Of 12 films with (0001) faces, one with a work function of 3.4 eV, within 0.1 eV, is sought. Each candidate is calculated in turn with PBEsol in VASP.

Earlier calculations give the following values of mean nearest-neighbour distance for the candidates.

\begin{tabular}{lrrr}
\hline
candidate & crystal structure & film & mean nearest-neighbour distance (Å) \\
\hline
ReW3(0001) & R-3m & 3.6 Å & 2.4465 \\
Y(0001) & hcp & 8.4 Å & 3.4302 \\
Sb(0001) & R-3m & 7.4 Å & 2.9219 \\
LiAu(0001) & – & 10 Å, Au at the surface & 2.5837 \\
Ir3W(0001) & P6\_3/mmc & 6.6 Å & 2.6417 \\
In3Ag2(0001) & P-3m1 & 11.7 Å & 2.8650 \\
Te5S2(0001) & – & 14 Å, S at the surface & 2.5785 \\
Cu(0001) & hcp & 4.2 Å & 2.4906 \\
Mg2AgAu(0001) & – & 8 Å, Ag at the surface & 2.6687 \\
Al3Cu2(0001) & – & 10 Å, Al at the surface & 2.4873 \\
Sc2Zr3(0001) & – & 13 Å, Sc at the surface & 3.0933 \\
Ag(0001) & R-3m & 4.7 Å & 2.8701 \\
\hline
\end{tabular}

Earlier results for films with (0001) faces show that those with a larger mean nearest-neighbour distance mostly have a smaller work function. This guides the choice among the candidates.

First candidate: In3Ag2(0001), with a work function of 4.2 eV. Since the last result is too high, the next candidate has a larger mean nearest-neighbour distance: Sc2Zr3(0001), at 3.0933 Å, giving 3.9 eV. Above the target, so the choice moves to a larger mean nearest-neighbour distance. Y(0001) (3.4302 Å) gives 3.4 eV. This crystal is the one sought, and the search ends.